This search covers 14 crystals of three elements and looks for a density of 5.335 g/cm³ within 0.200 g/cm³, using PBE as implemented in VASP for one candidate after another.

The table below lists the mean atomic mass of each candidate, which is already known.

| candidate | mean atomic mass (u) |
|---|---|
| TiSnS4 (P-4m2) | 49.14 |
| KCoS2 (C2/c) | 40.54 |
| InAuTe2 (P3m1) | 141.75 |
| Cd3PbS4 (R3m) | 84.08 |
| Zn2CdS3 (Imm2) | 56.56 |
| ZnCuSe2 (Pmc2_1) | 71.72 |
| ZnBe3O4 (Amm2) | 19.55 |
| Si3Ge5Sn2 (Cm) | 68.48 |
| Y3Sc4N7 (R-3m) | 38.90 |
| Ti3GeO8 (P4/mmm) | 28.69 |
| Ni3SnBi (P-6m2) | 100.75 |
| NiCuRh (I4mm) | 75.05 |
| LaClO (P4/nmm) | 63.45 |
| Fe2Ni3Pt3 (Cmmm) | 109.13 |

For crystals of three elements, earlier results show a density that is mostly higher where the mean atomic mass is higher. We let this guide which candidate to try.

We start with Ti3GeO8, which gives 5.054 g/cm³. That is too low, so next we take a crystal with a higher mean atomic mass: Y3Sc4N7, whose mean atomic mass is 38.90 u. It gives 5.011 g/cm³. The value for Y3Sc4N7 moved the wrong way, which shows that the mean atomic mass is not the whole story. We keep going. Since we fell short, we look for a higher mean atomic mass. TiSnS4, at 49.14 u, gives 3.908 g/cm³. This goes against our rule of thumb: TiSnS4 took us away from the target. So the mean atomic mass is only a rough guide, and the search goes on. Since we fell short, we look for a higher mean atomic mass. LaClO, at 63.45 u, gives 5.307 g/cm³. The result lies within the tolerance, so this crystal is the one we wanted.